I looked for the strain along [100] under uniaxial stress at which ZnNi (P4/mmm) has a volume per atom of 11.33 Å³, allowing 0.01 Å³ either way, using PBEsol in SIESTA 5.4.2. The calculations can only be carried out at -3, -1.5, 0, +1.5 and +3 %, so the answer is limited to these settings.

The starting point was +1.5 %, where the result was 11.43 Å³.

It is known that stretching a crystal usually gives it more volume. As the value was too high, the next run used -1.5 %, and the result was 11.36 Å³.

The last two runs, joined by a straight line, suggest about -2.8 %. At -3 %, the nearest setting available, the result was 11.33 Å³.

With this result the target is met within the tolerance, after three runs.

I have collected all of these runs in the following table, in chronological order.

| strain (%) | volume per atom (Å³) |
|---|---|
| 1.5 | 11.43 |
| -1.5 | 11.36 |
| -3 | 11.33 |